Runs at different values of the biaxial strain in the (100) plane were performed with PBEsol in GPAW in order to bring the density of Si2GeC (I-42d) to 3.852 g/cm³, within 0.007 g/cm³. Only the settings -1.5, -0.75, 0, +0.75 and +1.5 % could be sampled in the runs.

The first calculation, at 0 %, gives 3.919 g/cm³. It is known that stretching a crystal usually lowers its density. With the value so far too high, +0.75 % was therefore calculated next, giving 3.882 g/cm³. A straight line through the last two results reaches the target at about +1.36 %. The nearest available setting, +1.5 %, gives 3.848 g/cm³. This result meets the target within the tolerance. The search was accordingly concluded, three runs having been made in all.

All runs described above are listed in the following table in the order in which they were performed.

```
strain (%)  density (g/cm³)
0                     3.919
0.75                  3.882
1.5                   3.848
```